The biaxial strain in the (11-20) plane at which CdS (wurtzite) attains a prescribed mean nearest-neighbour distance

The question considered here is which biaxial strain in the (11-20) plane brings the mean nearest-neighbour distance of CdS (wurtzite) to 2.536 Å, to within 0.003 Å. It is answered by calculations in LAMMPS with Stillinger-Weber. Runs were possible at -2.4, -1.2, 0, +1.2 and +2.4 % only, and the discussion below is confined to these settings.

The first calculation, at 0 %, gives 2.527 Å. At +2.4 %, the calculation gives 2.543 Å. This setting was selected because the preceding value was too low and because stretching a crystal usually moves its atoms apart.

A straight line through the last two results reaches the target at about +1.3 %. The nearest available setting is +1.2 %, which gives 2.535 Å. This is sufficiently close to the target value of 2.536 Å, and the search ends here.